Target: a density of 7.613 g/cm³ within 0.005 g/cm³ for TlBiS2 (R-3m). Variable: strain along [11-20] under uniaxial stress. Calculations: PBEsol, VASP. Only the settings -3.6, -2.4, -1.2 and 0 % are available for calculation.

Run 1 (0 %): 7.584 g/cm³. Result so far: too low. Known relation: stretching a crystal usually lowers its density. Next setting accordingly: −1.2 %. Value: 7.615 g/cm³. The target is 7.613 g/cm³, and this result is within the tolerance. Total: two runs.